At which pressure does Sr2MgTeO6 (P4/mmm) have a volume per atom of 13.021 Å³, within 0.030 Å³? We answer this question with SevenNet-0 calculations in SevenNet 0.13.0. We can only run the calculations at 0, 2, 4 and 6 GPa.

We begin with a run at 0 GPa, which gives 13.256 Å³. So far the result is too high. We know that pressure lowers the volume per atom. This points to 4 GPa, which yields 12.815 Å³. A straight line through the last two runs reaches the target at about 2.1 GPa. The nearest available setting is 2 GPa, which gives 13.021 Å³. The search stops here, with three runs in total, because this value matches 13.021 Å³ closely enough.